Candidates for a given density among crystals of space group P4/mmm

The question addressed is which of 12 crystals of space group P4/mmm has a density of 5.6 g/cm³, within 0.3 g/cm³. The density is calculated one candidate at a time with MACE-MPA-0 in MACE. Known values of the mean atomic mass are available for every candidate, as listed here.

| candidate | mean atomic mass (u) |
|---|---|
| FeMo | 76 |
| CrGa2Fe | 62 |
| ScPb2SbO6 | 68 |
| Ba2GeSnO6 | 56 |
| Ba2HfVO6 | 60 |
| KScTi2O6 | 28 |
| Ba2YTaO6 | 64 |
| BaSrGe2O6 | 47 |
| NiRu | 80 |
| Pt6PbSb | 187 |
| TaNb2AlW4 | 141 |
| ZrTiCd2O6 | 46 |

Among crystals of space group P4/mmm, a higher mean atomic mass has mostly been found together with a higher density in earlier results. The choice of the next candidate is guided by this.

A first calculation was made for FeMo, giving 9.3 g/cm³.

Since the result was too high, KScTi2O6 was chosen next for its lower mean atomic mass of 28 u. A value of 4.0 g/cm³ was obtained.

From a straight line through the last two points, the target is expected at a mean atomic mass of about 42 u. The run was made for ZrTiCd2O6, whose mean atomic mass of 46 u is closest, giving 5.8 g/cm³.

Since this crystal meets the target, it is taken as the result of the search, which required three runs.